For SrCaTi2O6 (I-42m), the minimum direct gap depends on biaxial strain in the (001) plane. The aim is a value of 2.37 eV, within 0.01 eV. The calculations are done with PBE in VASP. The settings at which a calculation may be performed are restricted to -4.5, -3, -1.5 and 0 %.

A first calculation at 0 % gives 2.15 eV.

The first value was too low. It came from a setting at the end of the range. Every other setting lies on the same side. We try -3 % and get 2.32 eV.

A linear estimate puts the target near -3.9 %. The nearest setting available is -4.5 %. There the result is 2.38 eV.

The value is close enough to the target. No further runs are needed.